One candidate at a time, PET-OMat-S calculations in UPET 0.3.1 give the Young's modulus of 12 crystals of space group Pmm2 that contain oxygen, until one reaches 112 GPa within 6 GPa.

Earlier calculations provide the mean nearest-neighbour distance for the candidates as follows.

```
candidate  mean nearest-neighbour distance (Å)
TiWO5                                     1.86
TiTaPb2O6                                 2.14
Cr2TlBiO6                                 1.99
CaTi2PbO6                                 1.97
NbFePb2O6                                 2.01
HfWO5                                     1.91
Zr2HfMoO8                                 2.10
ZrNb2MoO8                                 2.13
ZrHfNb2O8                                 2.08
Ca2NbFeO6                                 2.02
ZrHf2MoO8                                 2.09
VWO5                                      1.85
```

Among crystals of space group Pmm2 that contain oxygen, a larger mean nearest-neighbour distance mostly goes with a higher Young's modulus, according to earlier results. This guides the choice of candidates. The first run, for Cr2TlBiO6, yields a Young's modulus of 90 GPa. Too low. The next candidate, Ca2NbFeO6, has a larger mean nearest-neighbour distance of 2.02 Å and gives 109 GPa. This crystal is the one that was looked for, and the search ends after two runs.